For Si (diamond), we seek the pressure giving a mean nearest-neighbour distance of 2.3378 Å, with a tolerance of 0.0030 Å, from spline MEAM calculations carried out in LAMMPS 22 Jul 2025. Calculations are available only at 0, 1.5, 3, 4.5 and 6 GPa.

A first run at 0 GPa returns 2.3515 Å.

It is known that pressure usually brings the atoms closer together. As the result was too high, the search moved to 1.5 GPa and obtained 2.3382 Å.

The result meets the target of 2.3378 Å within the tolerance, ending the search after two runs.